Calculations (PBEsol, GPAW) are used to find at which pressure the lattice parameter c of FeNiPd2 (P2/m) equals 4.549 Å, to within 0.005 Å. The available settings are limited to 0, 4, 8 and 12 GPa.

Run 1, at 0 GPa: 4.618 Å. Result so far: too high. It is known that pressure usually shortens the lattice parameters. Accordingly, 8 GPa was run next and gave 4.562 Å. The value moved toward the target without reaching it. At 12 GPa, further along, 4.538 Å is obtained. No available setting reaches 4.549 Å within the tolerance. The target falls between the results at 8 GPa and 12 GPa, two neighbouring settings. Of these, 12 GPa is closer, with 4.538 Å. A linear estimate between the two results places the target at about 10.2 GPa.

All runs described above are listed below in the order in which they were carried out.

```
pressure (GPa),c (Å)
0,4.618
8,4.562
12,4.538
```